This study seeks the pressure that brings the minimum direct gap of LaLuO3 (R-3c) to 3.68 eV, within 0.01 eV, by means of LDA (VWN) calculations with FLEUR MaX-R8.1. The geometries used here were obtained from an earlier relaxation with PBEsol. In the present work, only the settings 0, 4, 8, 12 and 16 GPa were accessible to calculation.

A first calculation is made at 8 GPa, giving 3.78 eV. The first value is above the target, and a single point cannot show the trend. A run at 16 GPa therefore follows, giving 3.68 eV. With 3.68 eV at 16 GPa, the target of 3.68 eV is reached after two runs.